We seek the biaxial strain in the (001) plane at which ZnCuAs (half-Heusler) attains a mean nearest-neighbour distance of 2.512 Å to within 0.001 Å, determining it through PBEsol calculations in VASP 6.6.1. Only the settings -2, -1, 0, +1 and +2 % are accessible to the calculations, which restricts the comparison to these points.

Starting at 0 %, one obtains 2.518 Å.

The result so far was too high, and since stretching a crystal usually moves its atoms apart, the next run used -2 %, which gave 2.512 Å.

Since this meets the target of 2.512 Å within the tolerance, the search ended here, having required two runs in all.